# Finding the pressure that gives K2InAuI6 (P4/mmm) a chosen density

This section searches for the pressure that gives K2InAuI6 (P4/mmm) a density of 4.9 g/cm³, within 0.1 g/cm³, using PBE in VASP 6.6.1. The workflow can run calculations only at 0, 2, 4 and 6 GPa.

The first run, at 0 GPa, gives 4.5 g/cm³. The next run uses 4 GPa. It was chosen because the value so far is too low and because pressure raises the density. The result is 5.2 g/cm³.

A straight line through the last two runs reaches the target at about 2.3 GPa. The nearest setting available is 2 GPa, which gives 4.9 g/cm³. This meets the target within the tolerance, and the search is complete after three runs.